A crystal with a minimum direct gap of 2.703 eV, within a tolerance of 0.200 eV, is sought among 13 crystals of three elements. Calculations are performed one crystal at a time, with MS2 in VASP. The geometries were taken from an earlier relaxation with PBE.

For guidance, the mean atomic mass of every candidate, known in advance, is tabulated below.

```
candidate         structure  mean atomic mass (u)
Al7BN8                 P3m1                 19.48
ScInN2                   Cm                 46.95
CdHgS2                P-4m2                 94.28
BaSnO3     cubic perovskite                 60.81
Ga3In4P7                R3m                 63.23
Ba2HfO4              I4/mmm                 73.88
LiNbO3                  R3c                 29.57
AlIn3O6                  R3                 46.74
In2AsP               P2_1/m                 83.88
HfSi6C7                 R3m                 30.79
Cd2TeSe                P3m1                107.85
Ga2AsP               P2_1/m                 61.34
AlB4N5                  R3m                 14.03
```

Among crystals of three elements, a higher mean atomic mass has mostly been found together with a smaller minimum direct gap in earlier results, and the search is guided accordingly.

In2AsP was calculated first and yielded 0.358 eV. To bring the value up, the next pick had a lower mean atomic mass. It was ScInN2, whose mean atomic mass was 46.95 u, and the result was 1.450 eV. Being below the target, the result points to a lower mean atomic mass. For Al7BN8 (mean atomic mass 19.48 u), the calculation gave 4.304 eV. Joining the last two results by a straight line, the target corresponds to a mean atomic mass of approximately 34.89 u. The calculation for HfSi6C7, the nearest remaining candidate at 30.79 u, gave 1.517 eV. A straight line through the last two results put the target at a mean atomic mass of about 25.98 u. Of the remaining candidates, LiNbO3 came nearest (29.57 u) and gave 3.723 eV. After five runs, the search was concluded. According to the guiding rule and the values computed so far, a suitable crystal would be expected to have a mean atomic mass in the range from 29.57 u to 30.79 u. None of the remaining candidates lies in this range. Of the crystals examined, LiNbO3 came closest, with 3.723 eV.